### Selection of crystals that contain nitrogen by effective hole mass

Which of 12 crystals that contain nitrogen has an effective hole mass of 0.59 mₑ, within 0.04 mₑ? The effective hole mass is calculated for one candidate at a time with PBE in CP2K.

The minimum direct gap of each candidate, known from earlier calculations, is listed below.

| candidate | minimum direct gap (eV) |
|---|---|
| AlGa3InN5 (Imm2) | 1.123 |
| MgCN2 (R-3m) | 4.574 |
| Al3In2BN6 (P3m1) | 0.304 |
| Al4GaInN6 (Cm) | 2.130 |
| Sc2InBN4 (P3m1) | 0.996 |
| YAlGaN3 (Imm2) | 1.361 |
| La2Si3N4O3 (P-42_1m) | 3.401 |
| BN (wurtzite) | 8.238 |
| ScGaInN3 (Imm2) | 1.151 |
| AlInBN3 (P3m1) | 0.844 |
| RbMgScN2 (P-4m2) | 2.154 |
| Lu2Si3N4O3 (P-42_1m) | 3.362 |

Among crystals that contain nitrogen, a larger minimum direct gap has mostly gone with a larger effective hole mass in earlier results. The choice of candidates follows this rule.

The first candidate, La2Si3N4O3, gives an effective hole mass of 1.33 mₑ. To lower the result, Al3In2BN6, with a smaller minimum direct gap of 0.304 eV, is calculated next: 0.54 mₑ. The last two results, joined by a straight line, point to a minimum direct gap near 0.500 eV. Among those left, AlInBN3 at 0.844 eV is closest, and it gives 0.56 mₑ. The search ends here, as this crystal fulfils the requirement.